The question is at what biaxial strain in the (0001) plane the density of Na3I2Cl (P-3m1) reaches 3.30 g/cm³, to within 0.01 g/cm³. It is answered by calculations with PBE in VASP. Runs can only be done at -1.5, 0, +1.5 and +3 %. Nothing in between is available.

A first calculation at +3 % comes out at 3.14 g/cm³. 0 % was chosen next because stretching a crystal usually lowers its density and the last value was too low. It comes out at 3.25 g/cm³.

The last two runs, joined by a straight line, point to roughly −1.4 %. Running at −1.5 %, the nearest available, gives 3.30 g/cm³. This meets the target of 3.30 g/cm³ to within the tolerance, and the search ends.